For Ga4Te3Se (P3m1), we ask which strain along [0001] under uniaxial stress gives a minimum direct gap of 0.365 eV, with a tolerance of 0.010 eV, and answer it with PBE+D3(BJ) runs in GPAW. Runs can be performed at 0, +1, +2 and +3 %, but not at any intermediate setting.

Starting at 0 %, we obtain 0.289 eV. The first run used an end setting of the range and gave a value that is too low, so only settings on one side remain. We therefore continue with +2 %, which gives 0.425 eV.

The last two runs suggest, on a straight line, a setting of about +1.1 %. We use +1 % and get 0.358 eV. That result meets the target of 0.365 eV within the tolerance, and we stop after three runs.